**Reaching a chosen density of states near the Fermi level in RhRu11 (Amm2) by adjusting biaxial strain in the (010) plane**

At which biaxial strain in the (010) plane does the density of states near the Fermi level of RhRu11 (Amm2) reach 0.817 states/eV per atom, within 0.005 states/eV per atom? To answer this, calculations with r2SCAN+D3(BJ) in the unnamed plane-wave code are run at several settings. In answering it, we can draw only on calculations at -2.4, -1.2, 0, +1.2 and +2.4 %, the settings at which runs are possible.

We begin at 0 %, where the calculation yields 0.792 states/eV per atom. So far the value is below the target. To learn which way to go, we make a second run at +2.4 %, and it returns 0.849 states/eV per atom. A linear estimate from the last two runs places the target at roughly +1.1 %, so the next run is at the nearest available setting, +1.2 %. It gives 0.818 states/eV per atom. Since this is within the tolerance, no further runs are needed, and the search ends after three runs.